## Finding a wanted elastic constant C13 among crystals that contain nickel

We search 12 crystals that contain nickel for one with an elastic constant C13 of 122.32 GPa, within 2.00 GPa. Each candidate is calculated in turn with PET-OMat-S in UPET 0.3.1. Earlier calculations give the volume per atom for every candidate, as listed here.

| candidate | structure | volume per atom (Å³) |
|---|---|---|
| FeNi5Pt2 | P4/mmm | 12.187 |
| Ni2Cu3Pd4Sn3 | P3m1 | 15.140 |
| Fe2Ni3 | I4/mmm | 11.400 |
| Co2Ni | I4/mcm | 11.457 |
| MnFeNi3Ir3 | P-4m2 | 12.551 |
| Al5Ni3Cu2 | P4/mmm | 12.465 |
| Nb2Al3Ni | P6_3/mmc | 15.008 |
| In2Co3Ni3C2 | P-4m2 | 11.428 |
| Al2NiCu | P4mm | 13.032 |
| Ba3NiP2O | P4/mmm | 30.080 |
| Al3NiCu | I4mm | 13.495 |
| CoNiB2 | P4/mmm | 7.788 |

The choice is guided by a trend seen in earlier results for crystals that contain nickel: a larger volume per atom mostly means a lower elastic constant C13.

1. The first candidate is Al2NiCu, and its elastic constant C13 comes out as 98.06 GPa.
2. The result is below the target. Next is Fe2Ni3, with a smaller volume per atom of 11.400 Å³, which gives 138.80 GPa.
3. A straight line through the last two results puts the target at a volume per atom of about 12.060 Å³. Of the crystals left, FeNi5Pt2 comes nearest, at 12.187 Å³, and gives 87.49 GPa.
4. Since the value is too low, we move to In2Co3Ni3C2, which has a smaller volume per atom (11.428 Å³). The result is 133.45 GPa.
5. We need a lower value, so we choose Co2Ni with its larger volume per atom of 11.457 Å³. It gives 121.23 GPa.

The search ends here, since this crystal is the one sought.